One by one, 16 films that contain rubidium can be calculated with HSE06@PBE in GPAW 26.7.0. The question is which of them has an electron affinity of 0.93 eV, within 0.09 eV. Before these calculations, the crystal structures were relaxed with PBEsol. Earlier calculations supply one number per candidate, the band gap:

| candidate | crystal structure | film | band gap (eV) |
|---|---|---|---|
| Rb4PdPtC4(010) | C2/m | 8.0 Å | 1.6 |
| RbTlO(100) | P4/nmm | 10.2 Å | 1.0 |
| Rb3Sr3Se2C3O7F3(11-20) | – | 8 Å, Se at the surface | 3.6 |
| RbTlTe(010) | Pnma | 10.2 Å | 1.8 |
| Cs2RbI3(110) | I4/mmm | 3.8 Å | 4.7 |
| RbHfAgTe3(010) | P2_1/m | 8.3 Å | 1.9 |
| RbCl(110) | CsCl type | 13.7 Å | 5.6 |
| Rb2Tl3I5(110) | – | 15 Å, Rb at the surface | 2.4 |
| RbAuTe(001) | Pmma | 21.6 Å | 1.4 |
| RbKPtC2(11-20) | – | 10 Å, Rb at the surface | 1.6 |
| RbF(001) | rock salt | 11.2 Å | 6.8 |
| Rb2CaH4(001) | I4/mmm | 14.6 Å | 4.2 |
| RbGeCl3(100) | P2_1/m | 16.4 Å | 4.7 |
| CsRbO2(100) | Imm2 | 6.3 Å | 2.1 |
| Rb3Sr3C3S2O7F3(11-20) | – | 8 Å, S at the surface | 4.2 |
| CsRbSe(100) | P4/nmm | 8.6 Å | 2.2 |

A pattern from earlier results for films that contain rubidium helps here: those whose band gap is larger mostly have an electron affinity that is smaller.

1. First up is Cs2RbI3(110), which gives 1.33 eV.
2. That is too high, so the next candidate should have a larger band gap: RbCl(110), at 5.6 eV. It gives 0.93 eV.

The value lies within the tolerance, which makes this crystal the answer to the search.